At which share of P replaced by N does the mean nearest-neighbour distance of Al2AsP (P3m1) reach 2.228 Å, within 0.020 Å? Calculations with MACE-MPA-0 in MACE answer this. Only the settings 0, 33.3, 66.7 and 100 % are available for the runs, so the answer has to be one of these.

We start at 0 %. The result is 2.416 Å. Next comes 33.3 %, which gives 2.218 Å. It is chosen because the first run, made at the extreme setting, gave a value that was too high, so only settings on the opposite side are left to try. So 33.3 % is the setting we were looking for: it gives 2.218 Å, which meets the target, and it took two runs to get there. An interpolation between the runs places exactly 2.228 Å at about 31.6 %.